Matching a desired Fermi velocity within a set of crystals with the antifluorite structure

The question here is which of 10 crystals with the antifluorite structure has a Fermi velocity of 9.76 ×10⁵ m/s, to within 0.20 ×10⁵ m/s. I calculated the Fermi velocity of the candidates one after another with optB86b-vdW, using VASP.

The mean nearest-neighbour distance of every candidate is known from earlier calculations and is given in the following table.

| candidate | mean nearest-neighbour distance (Å) |
|---|---|
| Al2Pt | 2.56 |
| Rh2Sb | 2.60 |
| Ga2Pt | 2.58 |
| Al2Ru | 2.53 |
| Pd2Si | 2.47 |
| Ti2Ni | 2.51 |
| Co2P | 2.22 |
| Li2Sn | 2.84 |
| Ni2Si | 2.29 |
| Pt2Si | 2.48 |

Among crystals with the antifluorite structure, a larger mean nearest-neighbour distance has in earlier calculations mostly gone together with a higher Fermi velocity, and I relied on this to choose the next candidate.

The search opened with Co2P, which yielded 4.86 ×10⁵ m/s. The value falls short of the target. I therefore chose a candidate with a larger mean nearest-neighbour distance, namely Al2Pt (2.56 Å), and obtained 9.88 ×10⁵ m/s. This matches the target of 9.76 ×10⁵ m/s within the tolerance, so the search ended here after two runs.